### Searching crystals of space group P-3m1 for a target density of states near the Fermi level

Among 8 crystals of space group P-3m1, we want one whose density of states near the Fermi level is 0.88 states/eV per atom, within 0.01 states/eV per atom. The density of states near the Fermi level is calculated for each candidate in turn, with rSCAN in VASP 6.6.1. Before these calculations, the structures were relaxed with a different method, PBE. For reference, the known values of mean atomic mass are:

| candidate | mean atomic mass (u) |
|---|---|
| Ti2NbN3 | 38.4 |
| CaV2As2 | 58.4 |
| TiWSe2 | 97.4 |
| TiMoSe2 | 75.4 |
| AuPdSn2 | 135.2 |
| WMoN2 | 77.0 |
| NbMnP2 | 52.4 |
| Na2CoNiO4 | 28.5 |

Within crystals of space group P-3m1, the density of states near the Fermi level is mostly lower when the mean atomic mass is higher, based on earlier results. We lean on that here. Starting with Ti2NbN3, we get a density of states near the Fermi level of 0.46 states/eV per atom. Below target, so on to Na2CoNiO4, where the mean atomic mass is lower (28.5 u). It gives 0.88 states/eV per atom. This is the crystal we were looking for, so the search stops after two runs.